**ZnCd2F6 (Immm): finding the pressure that gives a wanted density**

At what pressure does the density of ZnCd2F6 (Immm) reach 6.46 g/cm³, within 0.03 g/cm³? Calculations with LDA in CP2K were used to find out. Calculations are available only at the following settings: 0, 3, 6 and 12 GPa.

The search begins at 0 GPa, which gives 6.33 g/cm³. The value so far is too low. Since pressure raises the density, the next setting to try is 3 GPa, which gives 6.47 g/cm³. That is close enough to the target of 6.46 g/cm³, and the search ends.